The question here is which of 12 crystals of space group P-1 has a density of 3.828 g/cm³, to within 0.200 g/cm³. I calculated the density of the candidates one after another with PBE, using CP2K 2026.2. I list below the mean atomic mass of each candidate, which is known in advance.

```
candidate     mean atomic mass (u)
Rb4SnO4                      58.29
Zr2HfSnO8                    50.64
Ta2NbWSe8                   105.87
LuGaAg2O4                    65.55
CsSb2S4                      72.10
Pb10TeSeS8                  126.75
Zr7As4O8                     56.12
VBi2SbO8                     59.89
Zr7N4O8                      43.29
CaZrC4                       29.89
Ba2ZrHfAg4O8                 68.99
Zr7P4O8                      46.87
```

The choice of candidates was guided by earlier results for crystals of space group P-1, in which a higher mean atomic mass was mostly accompanied by a higher density.

My first calculation was for Zr2HfSnO8, giving 6.484 g/cm³. That is too high. Moving to a lower mean atomic mass, I calculated Zr7N4O8, whose mean atomic mass is 43.29 u, and found 5.752 g/cm³. Since the result is above the target, the next candidate was CaZrC4, with a lower mean atomic mass of 29.89 u. This gave 3.740 g/cm³. This crystal is therefore the one I was looking for.